Identification of a crystal with the required mean nearest-neighbour distance among crystals of space group Aem2

The mean nearest-neighbour distance is calculated with PBEsol in VASP for one candidate at a time, until one of 12 crystals of space group Aem2 gives 2.42 Å within 0.02 Å. The mean atomic mass, already known for each candidate, is listed below.

| candidate | mean atomic mass (u) |
|---|---|
| Zn2GaAgS4 | 55 |
| GaAgTeS | 84 |
| CaZrTiPbO6 | 48 |
| GaInHgTe4 | 128 |
| Hf3TaSiGe | 136 |
| ZnCuAgSnTe4 | 108 |
| GaInHgSe4 | 100 |
| ZnHg2PbTe4 | 148 |
| MgAg2SnTe4 | 109 |
| SrHfBi2Sb2 | 155 |
| MgAg2SiTe4 | 97 |
| La2TeSO2 | 78 |

Among crystals of space group Aem2, a higher mean atomic mass has mostly been found together with a larger mean nearest-neighbour distance in earlier calculations, and the search is guided accordingly. A mean nearest-neighbour distance of 2.68 Å is obtained for Hf3TaSiGe, the first candidate. Too high. A lower mean atomic mass is chosen next, that of GaInHgSe4 (100 u), which yields 2.49 Å. From a straight line through the two latest results, a mean atomic mass of about 87 u is expected. Of the remaining crystals, GaAgTeS (84 u) is nearest, giving 2.43 Å. The search among the crystals ends here, since this one fulfils the condition.